Finding the pressure that gives Si5GeN8 (R-3m) the wanted minimum direct gap

Using rev-vdW-DF2 in CP2K 2026.2, I search for the pressure at which the minimum direct gap of Si5GeN8 (R-3m) equals 2.42 eV, within 0.01 eV. All structures come from an earlier relaxation with PBE. The settings at which I am able to carry out runs are 0, 1.5, 3 and 6 GPa.

The first run, at 6 GPa, gives 2.47 eV. At the extreme setting I started from, the result was too high. With just one direction left open, 1.5 GPa is next, and it gives 2.40 eV. Fitting a straight line through the two latest runs, I estimate 2.8 GPa. At 3 GPa, the closest setting available, the value is 2.42 eV. That is close enough to the target of 2.42 eV, and I stop after three runs.